**The longitudinal speed of sound of crystals of space group P4/mmm and a search for a target value**

We have 10 crystals of space group P4/mmm to choose from. We want one with a longitudinal speed of sound of 9.728 km/s, give or take 0.200 km/s. Each candidate is calculated in turn with PET-OMAD-S in UPET. Here is the mean nearest-neighbour distance of each candidate, as found in earlier calculations.

| candidate | mean nearest-neighbour distance (Å) |
|---|---|
| NiRu | 2.5636 |
| Ti4CN3 | 2.0934 |
| HfTiCN | 2.1960 |
| ZrTaC2 | 2.2644 |
| MgZn2Cu | 2.6017 |
| Ca2TeS | 2.9983 |
| Mg4SiGe | 2.7423 |
| ZrTiC2 | 2.2445 |
| Ge2Sn2TeSe3 | 2.9235 |
| TiMoN2 | 2.1227 |

We can lean on earlier results for crystals of space group P4/mmm. In those, crystals with a larger mean nearest-neighbour distance mostly had a lower longitudinal speed of sound. The choice follows this trend.

1. First candidate: MgZn2Cu. Its longitudinal speed of sound is 4.375 km/s.
2. We are below the target. So we look for a smaller mean nearest-neighbour distance. Ti4CN3, at 2.0934 Å, gives 9.645 km/s.

The search is over after two runs: this crystal is the one we were looking for.